### Selecting from crystals of space group P-1 by band gap

Using PBEsol in Quantum ESPRESSO, we calculate the band gap of 11 crystals of space group P-1 one after the other until one reaches 2.22 eV within 0.10 eV.

The following table lists the mean atomic mass of each candidate, which is known beforehand.

| candidate | mean atomic mass (u) |
|---|---|
| VW2MoSi8 | 61.6 |
| WMo3 | 117.9 |
| W3Mo | 161.9 |
| Mg2ZnCoF8 | 27.1 |
| YNbO4 | 41.0 |
| Si2GeSnO8 | 31.3 |
| Zn2PHS5 | 35.9 |
| Li2NiW2O8 | 43.7 |
| Y6NiI10 | 109.5 |
| In2PO5 | 42.6 |
| MgZn2CoF8 | 30.5 |

The choice of the next candidate follows a trend seen in earlier results for crystals of space group P-1: a higher mean atomic mass mostly comes with a smaller band gap.

1. The search starts with YNbO4. Its band gap is 3.27 eV.
2. The value lies above the target. We therefore choose VW2MoSi8, with a higher mean atomic mass of 61.6 u, and obtain 0.00 eV.
3. From a linear estimate through the last two points, the target requires a mean atomic mass near 47.6 u. The nearest remaining candidate is Li2NiW2O8, at 43.7 u, which gives 0.74 eV.
4. This result is too low, so we turn to a crystal with a lower mean atomic mass: In2PO5, whose mean atomic mass is 42.6 u. It gives 2.25 eV.

This crystal matches the target 2.22 eV and ends the search after four runs.